At which pressure does the minimum direct gap of CsF (rock salt) reach 5.47 eV, within 0.01 eV? We answer this with PBEsol calculations in FLEUR MaX-R8.1. The atomic positions and cell shapes were relaxed with r2SCAN first. The available runs cover 0, 2, 4 and 6 GPa, and no other settings.

The calculation at 0 GPa comes out at 5.66 eV. Our first run sat at the end of the range of settings, and its value came out too high. Only settings on one side remain, so we try 2 GPa next, which gives 5.58 eV.

A straight line through the last two runs reaches the target at about 4.8 GPa. The nearest available setting is 4 GPa, which gives 5.47 eV. This lies within the tolerance of the target, so no further runs are needed.